Calculations with PBE in GPAW were used to determine at which strain along [001] under uniaxial stress the transverse strain of HfC (rock salt) comes to −0.147 %, within 0.030 %. Runs are available at -2, -1, +1 and +2 % and at no other settings, which means the setting in question can only be one of these.

A first calculation at −1 % yields 0.171 %. It is known that a crystal that is stretched in one direction usually shrinks across it. With the current value too high, this pointed the search toward +1 %, and the run there gave −0.164 %. Since the value is within the tolerance, the search ends at this run, having used two runs in total. By interpolation between the runs, exactly −0.147 % would fall at about +0.90 %.